At which pressure does the band gap of ZrSiC2 (R3m) equal 1.42 eV, within 0.01 eV? The question is answered by mBJ calculations in VASP. The crystal structures were relaxed beforehand with r2SCAN, a different method from the one used for these values. No settings other than 0, 5, 10 and 20 GPa are accessible to calculation.

The initial run is made at 0 GPa and gives 1.54 eV. At the limit of the range the value obtained was higher than required. The search therefore moves inward to 10 GPa, for which the calculation gives 1.47 eV.

The straight line through the two most recent points crosses the target at about 17.1 GPa. A run at 20 GPa, the nearest available setting, gives 1.42 eV. As this is within the tolerance of the target value, no further runs were made. The search required three runs.